Adjusting the strain along [0001] under uniaxial stress to reach a required minimum direct gap of Ca2HN (P-3m1)

A minimum direct gap of 1.771 eV, within 0.005 eV, is targeted for Ca2HN (P-3m1) by varying the strain along [0001] under uniaxial stress. All runs were made in Quantum ESPRESSO 7.5 with PBEsol. Only a fixed set of settings can be used for the runs, namely -3, -2, -1 and 0 %.

At −3 %, a value of 1.726 eV is obtained. −2 % was taken next, giving 1.772 eV. This follows because the first run, made at an extreme setting, was too low, so only settings on one side were left. With this, the tolerance is satisfied and the search was stopped.